The task: find one of 13 crystals that contain yttrium whose bulk modulus is 133.7 GPa, within 6.0 GPa. We calculate candidates one by one with PET-OMat-S in UPET. Earlier calculations give the formation energy of each candidate. The table lists them.

```
candidate           formation energy (eV/atom)
YPbBi2 (P4/mmm)                          −0.34
YGa5N6 (Cm)                              −0.61
YSc2N3 (Pmmm)                            −1.85
Y2GaRe4GeC2 (Amm2)                       −0.28
YSc4N5 (I4/mmm)                          −1.89
Y2ScAlIn4N8 (P3m1)                       −0.69
YMnC (P4/nmm)                            −0.29
LaY (R-3m)                                0.01
YScAlN3 (C2/c)                           −1.47
Y2ScAl2InN6 (C2/m)                       −1.12
YScN2 (P4/mmm)                           −1.80
YSc2In3N6 (Cm)                           −0.79
CsYAg8 (C2/m)                             0.03
```

For crystals that contain yttrium, earlier results link the two properties: when the formation energy is higher, the bulk modulus is mostly lower. We choose candidates with this in mind.

Candidate one is YPbBi2. The calculation gives 47.7 GPa. We need a higher value, so we move to a lower formation energy. YScAlN3 has −1.47 eV/atom and gives 180.4 GPa. Fit a straight line to the last two results. The target sits at a formation energy of about −1.07 eV/atom. Y2ScAl2InN6, with −1.12 eV/atom, is the best match left and yields 131.4 GPa. So this crystal is the one we want. The search ends.